# Finding a crystal with a given band gap among crystals that contain magnesium

The question was which of 10 crystals that contain magnesium reaches a band gap of 1.350 eV within 0.090 eV, and we answered it by calculating one candidate at a time with PBE in GPAW 26.7.0.

Earlier calculations provide the mean nearest-neighbour distance for the candidates, as summarised in the table.

| candidate | structure | mean nearest-neighbour distance (Å) |
|---|---|---|
| MgCd5Te3S3 | Pm | 2.62 |
| Mg2Si | antifluorite | 2.75 |
| MgPbS2 | R3m | 2.57 |
| Mg3ZnCd2O6 | C2/m | 2.14 |
| MgSi3 | P-6m2 | 2.65 |
| Mg4CdO5 | Immm | 2.12 |
| Sr2MgWO6 | Fm-3m | 2.12 |
| MgPb2S3 | P-3m1 | 2.85 |
| Mg2CdO3 | Immm | 2.14 |
| MgZr11Si8 | P4/m | 2.64 |

Among crystals that contain magnesium, a larger mean nearest-neighbour distance has mostly gone with a smaller band gap in earlier results, and this guides which candidate to try.

A first calculation for MgSi3 yields a band gap of 0.000 eV.

Since the result is too low, we chose Mg3ZnCd2O6, whose mean nearest-neighbour distance is smaller at 2.14 Å, and obtained 1.406 eV.

This is within the tolerance, so the crystal sought has been found after two runs.